Which of 10 crystals of space group Cm has a minimum direct gap of 2.2 eV, within 0.1 eV? The minimum direct gap is calculated with PBEsol in Quantum ESPRESSO 7.5, one candidate at a time.

Earlier calculations give the following values of formation energy for the candidates.

| candidate | formation energy (eV/atom) |
|---|---|
| Sc2GaBiO6 | −2.51 |
| Al4SbAs3 | −0.34 |
| Sc2AlBiO6 | −2.76 |
| Hg3PbTe2Se2 | −0.14 |
| ZnGe2SnN4 | 0.05 |
| Al2GaIn2Sb5 | −0.10 |
| Cd4Te3S | −0.40 |
| ScGa2BN4 | −0.73 |
| YAl2GaO6 | −2.83 |
| Sc2InBiO6 | −2.45 |

In earlier results for crystals of space group Cm, the minimum direct gap is mostly smaller when the formation energy is higher. This relation is used to select the next candidate.

The first candidate is Sc2GaBiO6, with a calculated minimum direct gap of 2.4 eV. The value lies above the target, so Sc2InBiO6, whose formation energy is higher at −2.45 eV/atom, is calculated next. It gives 2.8 eV. Against the rule of thumb, Sc2InBiO6 moved the result away from the target. The formation energy is therefore not the only factor, and the search goes on. With the result too high, the search turns to a higher formation energy. ScGa2BN4, with −0.73 eV/atom, gives 2.2 eV. This matches the target within the tolerance, so this crystal is the one sought.